There are 12 candidates, all sheets that contain indium. The goal is a band gap of 1.80 eV, with a tolerance of 0.05 eV. Calculations use r2SCAN+D3(BJ) in VASP, one crystal at a time. Earlier calculations supply the mean nearest-neighbour distance for each candidate. The table below gives them.

| candidate | form | mean nearest-neighbour distance (Å) |
|---|---|---|
| In2BiAs | 3 layers | 2.858 |
| Ga3InSe4 | 2 layers | 2.474 |
| GaIn3Se2S2 | 2 layers | 2.492 |
| GaIn5Se4S2 | 2 layers | 2.550 |
| Ga2In2SeS3 | single layer | 2.388 |
| InSbS | 2 layers | 2.623 |
| GaIn3Te4 | 2 layers | 2.727 |
| In2S3 | single layer | 2.573 |
| Ga5InSe6 | 2 layers | 2.463 |
| Ga2InSe3 | single layer | 2.500 |
| GaIn5Te3Se3 | 2 layers | 2.637 |
| InBr3 | 2 layers | 2.692 |

Earlier results cover sheets that contain indium. In these, the band gap is mostly smaller where the mean nearest-neighbour distance is larger. The search uses this as a guide. First up: Ga2In2SeS3, with a calculated band gap of 2.39 eV. Too high. GaIn3Se2S2, with a larger mean nearest-neighbour distance of 2.492 Å, comes next. It yields 1.60 eV. The linear estimate calls for a mean nearest-neighbour distance near 2.466 Å. The closest remaining candidate is Ga5InSe6, with 2.463 Å. The result is 1.88 eV. By a linear estimate, the target lies near a mean nearest-neighbour distance of 2.471 Å. The next candidate is Ga3InSe4 (2.474 Å), the closest left. It gives 1.77 eV. This crystal meets the target of 1.80 eV. The search stops.